At which thickness of a film with (11-20) faces does the mean nearest-neighbour distance of NaS (P6_3/mmc) reach 2.4509 Å, within 0.0020 Å? I answer this question with PET-MAD-S 1.6+D3(BJ) calculations in UPET 0.3.1. For this question, I am limited to 4.5, 6.7, 8.9 and 11.1 Å.

At 4.5 Å the calculation gives 2.4202 Å. My first run used a setting at the end of the range, and its value came out too low. Only settings on one side remain, so I try 8.9 Å next, which gives 2.4515 Å. This is within the tolerance, so the search ends here.